# The maximum zone-centre phonon frequency without LO shift of crystals of space group C2 and the search for a specified value

Among 9 crystals of space group C2, one with a maximum zone-centre phonon frequency without LO shift within 10 cm⁻¹ of 848 cm⁻¹ is sought. Calculations are performed with MACE-MPA-0+D3(BJ) in MACE 0.3.16 for a single candidate at a time. The mean atomic mass of each candidate is already known and is listed below.

| candidate | mean atomic mass (u) |
|---|---|
| LaLuNb2O8 | 52.31 |
| Hf3Si3N8 | 52.27 |
| LaYTa2O8 | 59.81 |
| HfSi2GeO8 | 36.27 |
| InAuP2O6 | 46.97 |
| Zr3Hf3Ge2O16 | 50.43 |
| ZnGe3O7 | 35.93 |
| ZrSi4GeO12 | 26.01 |
| Na2BiSbO4 | 55.09 |

Earlier results for crystals of space group C2 show that those with a higher mean atomic mass mostly have a lower maximum zone-centre phonon frequency without LO shift. This guides the choice of candidates.

Starting with Na2BiSbO4, one obtains a maximum zone-centre phonon frequency without LO shift of 541 cm⁻¹. This is too low, so a crystal with a lower mean atomic mass is taken next. The choice is ZnGe3O7, with a mean atomic mass of 35.93 u, and it gives 846 cm⁻¹. It is thus the crystal that was sought, and the search ends here.